Which biaxial strain in the (10-10) plane brings the density of KLuS2 (R-3m) to 4.73 g/cm³, within 0.02 g/cm³? Calculations with PBEsol, carried out in the unnamed code, settle this. The available runs are limited to -3, -1.5, 0, +1.5 and +3 %.

Starting at 0 %, we obtain 4.82 g/cm³.

The value so far is too high. It is known that stretching a crystal usually lowers its density. The next setting is therefore +1.5 %, on the side this points to. It gives 4.72 g/cm³.

This lies within the tolerance. The search ends here.

An interpolation between the runs places the exact value of 4.73 g/cm³ near +1.35 %.